Search over biaxial strain in the (0001) plane for a set mean nearest-neighbour distance in NbN (WC type)

Question: which biaxial strain in the (0001) plane brings the mean nearest-neighbour distance of NbN (WC type) to 2.2154 Å, within 0.0010 Å? Method: LDA in SIESTA 5.4.2. No setting other than 0, +0.75, +1.5 and +2.25 % is open for a run.

First run: 2.2086 Å at 0 %. So far the result is too low. Since stretching a crystal usually moves its atoms apart, the search moves to +1.5 %. The value there is 2.2232 Å. A linear estimate from the last two runs puts the target near +0.70 %. The run is made at +0.75 %, the closest available setting. The result is 2.2157 Å. This lies close enough to the target of 2.2154 Å. The search stops after three runs.